# A target reflectance at 589 nm in crystals that contain selenium

So we have 8 crystals that contain selenium to pick from. Target reflectance at 589 nm: 44 %, tolerance 1 %. Calculations are r2SCAN+D3(BJ) in VASP 6.6.1, one crystal at a time.

Each candidate has a known minimum direct gap from earlier calculations. They are listed below.

| candidate | minimum direct gap (eV) |
|---|---|
| Sc3SbTe4Se2 (Pm) | 0.830 |
| Bi3SbTe4Se2 (Pm) | 0.444 |
| MoSe2 (P6_3/mmc) | 1.499 |
| SiSe2 (CdI2 type) | 1.482 |
| Ga3SbTe4Se2 (Pm) | 0.824 |
| Bi2TeSe2 (R-3m) | 0.994 |
| Se2C (Cmce) | 2.328 |
| SbAs3Te4Se2 (Pm) | 0.467 |

Earlier results on crystals that contain selenium tell us something. Minimum direct gaps and reflectances at 589 nm mostly move in opposite directions there. A larger minimum direct gap points to a lower reflectance at 589 nm. That guides the search.

For Bi3SbTe4Se2, the reflectance at 589 nm is 59 %. That's our starting point. The value is too high, so we move to a larger minimum direct gap. We take Bi2TeSe2 (0.994 eV) and get 59 %. That's above the target. We go for a larger minimum direct gap: MoSe2, with 1.499 eV. Result: 44 %. Target met. MoSe2 gives 44 %, after three runs in total.